At what share of Si replaced by Sn does the lattice parameter a of TiSi3O8 (P3m1) come to 5.96 Å, within 0.04 Å? Calculations with MACE-MPA-0 in MACE 0.3.16 answer this. The available settings are limited to 0, 33.3, 66.7 and 100 %.

At 0 %, the first calculation yields 5.41 Å. The value from the first run, made at one end of the range of settings, is too low. The remaining candidates all lie on one side of it. Taking 33.3 % next, we get 5.71 Å.

From a straight line through the previous two runs, the estimate is about 61 %. The next run is at 66.7 %, as near to it as we can get, giving 5.94 Å. The result is close enough to the target, so we are done after three runs.